This section determines which pressure brings the effective hole mass of SeC2S2N2 (Pnma) to 1.891 mₑ within 0.020 mₑ, using rVV10 in the unnamed plane-wave code. Calculations are available only at 0, 0.5, 1 and 1.5 GPa.

At 0 GPa, the starting point, the value is 2.271 mₑ. A value that is too high at the extreme setting of the range leaves only one direction open. The search continued with 1 GPa and obtained 1.977 mₑ.

From a linear estimate through the last two points, the target lies at about 1.29 GPa. The next run therefore uses 1.5 GPa and gives 1.881 mₑ. The value falls within the tolerance, which ends the search after three runs.